Screening crystals that contain silicon by formation energy

One at a time, 13 crystals that contain silicon are calculated with PBEsol in GPAW until one reaches a formation energy of 0.180 eV/atom, within 0.040 eV/atom. From earlier calculations, the candidates have the following volumes per atom:

| candidate | structure | volume per atom (Å³) |
|---|---|---|
| SrTaSi2Sn2 | Amm2 | 22.456 |
| NaAlSi | half-Heusler | 20.316 |
| ZrTiTa2Si4 | Pmm2 | 15.660 |
| ZrAgSiAs | P4/nmm | 17.329 |
| ZnCoSi2As2 | R3m | 16.007 |
| HfTiNb2Si8 | Amm2 | 14.842 |
| HfZn2SiO6 | R3 | 9.992 |
| Zr2HfNbSi4 | Pmmm | 16.871 |
| NbWSiC | Pmm2 | 13.383 |
| ZrSi3Ge3C | Pmm2 | 19.456 |
| Si7C | P-43m | 17.245 |
| Hf3Ti3Si2C4 | P3m1 | 13.088 |
| Pt2Si | I4/mmm | 15.367 |

For crystals that contain silicon, earlier results show volume per atom and formation energy mostly rising together. A larger volume per atom therefore points to a higher formation energy.

1. The search starts with HfZn2SiO6, which gives −2.391 eV/atom.
2. Below the target. Next is SrTaSi2Sn2, whose volume per atom is larger at 22.456 Å³, giving 0.158 eV/atom.

That matches the target of 0.180 eV/atom, so this is the crystal sought. The search ends after two runs.